This search runs through 12 point defects in crystals that contain lithium one by one. It stops at a defect formation energy of 17.3 eV, within 0.4 eV. All calculations use PBEsol in Quantum ESPRESSO. Earlier calculations supply the outward shift of the neighbours for each candidate. The table below gives them.

```json
[
  {"candidate": "Li4NF", "crystal structure": "I4_1/a", "defect": "N vacancy, cell of 23 atoms", "mean outward shift of neighbours (Å)": 0.2},
  {"candidate": "Li2O", "crystal structure": "antifluorite", "defect": "Li vacancy, cell of 47 atoms", "mean outward shift of neighbours (Å)": 0.1},
  {"candidate": "LiAl", "crystal structure": "R-3m", "defect": "Li-on-Al antisite, +2% biaxial strain in the (111) plane, cell of 32 atoms", "mean outward shift of neighbours (Å)": 0.0},
  {"candidate": "LiHS", "crystal structure": "Pmc2_1", "defect": "S vacancy (site 2 of 2), cell of 23 atoms", "mean outward shift of neighbours (Å)": -1.6},
  {"candidate": "CaLiN", "crystal structure": "Pnma", "defect": "Ca-on-Li antisite, cell of 24 atoms", "mean outward shift of neighbours (Å)": 0.1},
  {"candidate": "LiGaPd2", "crystal structure": "Heusler", "defect": "Pd-on-Li antisite, cell of 32 atoms", "mean outward shift of neighbours (Å)": 0.1},
  {"candidate": "Li2CdPd", "crystal structure": "Heusler", "defect": "Pd vacancy, cell of 31 atoms", "mean outward shift of neighbours (Å)": 0.0},
  {"candidate": "Li3TlTe3", "crystal structure": "Pm-3m", "defect": "Tl vacancy, cell of 27 atoms", "mean outward shift of neighbours (Å)": 0.0},
  {"candidate": "LiMgBi", "crystal structure": "half-Heusler", "defect": "Li-on-Mg antisite, cell of 24 atoms", "mean outward shift of neighbours (Å)": 0.0},
  {"candidate": "Li2SiO3", "crystal structure": "Cmc2_1", "defect": "Li-on-Si antisite, cell of 36 atoms", "mean outward shift of neighbours (Å)": 0.2},
  {"candidate": "LiNbO3", "crystal structure": "R3c", "defect": "Nb vacancy, cell of 39 atoms", "mean outward shift of neighbours (Å)": 0.3},
  {"candidate": "NaLiTaNbO6", "crystal structure": "C2", "defect": "O vacancy (site 1 of 3), cell of 29 atoms", "mean outward shift of neighbours (Å)": 0.0}
]
```

The choice is guided by earlier results for point defects in crystals that contain lithium. There, a larger outward shift of the neighbours usually means a higher defect formation energy. The search starts with the Pd-on-Li antisite in LiGaPd2. The result is 0.9 eV. The result falls short of the target. So the search moves to a larger outward shift of the neighbours, picking the Nb vacancy in LiNbO3 (0.3 Å). The result is 17.5 eV. The result matches 17.3 eV. This crystal is the answer.